Which of the 15 films with (010) faces has an ionisation energy within 0.07 eV of 6.27 eV? I calculated the candidates in turn with PBE+D3, using SIESTA. The geometries used here come from an earlier relaxation with PBEsol. The table below gives the band gap of the candidates, taken from earlier calculations.

| candidate | crystal structure | film | band gap (eV) |
|---|---|---|---|
| MgZn3SeS3(010) | Cm | 3.9 Å | 3.56 |
| Mg4CdO5(010) | Immm | 4.4 Å | 2.32 |
| Na2Ag3Cl5(010) | C2/m | 5.9 Å | 2.16 |
| LaBO3(010) | Pnma | 10.2 Å | 3.85 |
| SbPO4(010) | P2_1/m | 7.3 Å | 3.86 |
| Li2ZnGeO4(010) | C2/m | 5.8 Å | 2.83 |
| Ga5InP6(010) | Cm | 17.5 Å | 1.03 |
| MgGeN2(010) | Pna2_1 | 13.3 Å | 2.29 |
| Si2GeN4(010) | P2_1/m | 5.9 Å | 1.64 |
| AlIn2SbAs2(010) | Imm2 | 4.3 Å | 1.11 |
| Al2GaInSb4(010) | Cm | 8.8 Å | 0.75 |
| Rb2S(010) | Pnma | 7.6 Å | 1.62 |
| GaIn2As2P(010) | Imm2 | 8.3 Å | 0.98 |
| Al2Ga3As5(010) | Cm | 8.1 Å | 1.10 |
| MgZn2Cd2Te5(010) | Imm2 | 4.5 Å | 2.42 |

Among films with (010) faces, a larger band gap has generally gone together with a higher ionisation energy in earlier results. The selection here is guided accordingly.

1. Starting with SbPO4(010), the result is 6.86 eV.
2. Since the result is above the target, I chose a crystal with a smaller band gap, namely MgZn3SeS3(010) (3.56 eV), which gave 6.37 eV.
3. That is too high, so the next candidate should have a smaller band gap: Li2ZnGeO4(010), at 2.83 eV. It gave 6.24 eV.

The result agrees with 6.27 eV, which identifies this crystal as the one sought.